**Selection of a crystal with a chosen mean nearest-neighbour distance from crystals that contain aluminium**

Candidates from a set of 12 crystals that contain aluminium are calculated in turn, with SevenNet-0 in SevenNet, until one has a mean nearest-neighbour distance within 0.020 Å of 2.494 Å. The mean atomic mass of each candidate is already known and is listed below.

| candidate | structure | mean atomic mass (u) |
|---|---|---|
| AlGa3Te2Se2S2 | P1 | 71 |
| NbAl2Ru | I-4m2 | 62 |
| AlInO3 | R-3 | 38 |
| ZnAl2S4 | spinel | 35 |
| AlNi | P2_13 | 43 |
| AlIn2As3 | Cm | 80 |
| BaAl2SnO6 | I-42m | 41 |
| Al3Ga2As5 | R3m | 60 |
| VAl2Mo5 | P-4m2 | 73 |
| Al2GaInP4 | R3m | 45 |
| AlWB3 | Cm | 49 |
| Al2Ga5SbAs6 | R3m | 70 |

The choice is guided by earlier results for crystals that contain aluminium. In these, a higher mean atomic mass mostly accompanies a larger mean nearest-neighbour distance.

The first candidate is ZnAl2S4. Its mean nearest-neighbour distance comes out as 2.376 Å.

This is too low, so a crystal with a higher mean atomic mass is next: BaAl2SnO6, with 41 u. It gives 2.044 Å.

BaAl2SnO6 does not follow the expected trend, since its result lies further from the target. The mean atomic mass is not the only influence. The search is continued. To raise the value, a candidate with a higher mean atomic mass is taken: Al2Ga5SbAs6, at 70 u. The result is 2.490 Å.

This is the crystal sought. The search ends after three runs.